# Solving for biaxial strain in the (100) plane at a prescribed volume per atom of Cu2HgGeS4 (I-42m)

Task: find the biaxial strain in the (100) plane at which Cu2HgGeS4 (I-42m) has a volume per atom of 19.872 Å³ (tolerance 0.030 Å³). Method: r2SCAN+D3(BJ)-ATM+SOC, in the unnamed code. Runs can be made only at -2, -1, 0, +1 and +2 %.

At 0 %, the first run gives 19.594 Å³.
The value so far is too low. Since stretching a crystal usually gives it more volume, the next setting is +1 %, on the side this indicates. It gives 19.729 Å³.
The linear estimate is about +2.1 %, and the nearest setting available is +2 %. It gives 19.856 Å³.
That meets the target of 19.872 Å³ within the tolerance, so no further run is needed.